Finding the biaxial strain in the (001) plane that gives Ga2InAs3 (I-4m2) the strain normal to the plane we want

The question here is simple: which biaxial strain in the (001) plane gives Ga2InAs3 (I-4m2) a strain normal to the plane of 1.5 %, to within 0.2 %? We answer it step by step with PBEsol calculations in VASP 6.6.1. Only the following settings are available for the runs: -1.6, -0.8, +0.8 and +1.6 %.

At −0.8 %, the first run comes out at 0.7 %.

At the moment the value is too low. It helps to recall that a crystal that is stretched in a plane usually gets thinner across it. Following this, we choose −1.6 %, and the result is 1.5 %. This is near enough to 1.5 %, so we stop after two runs.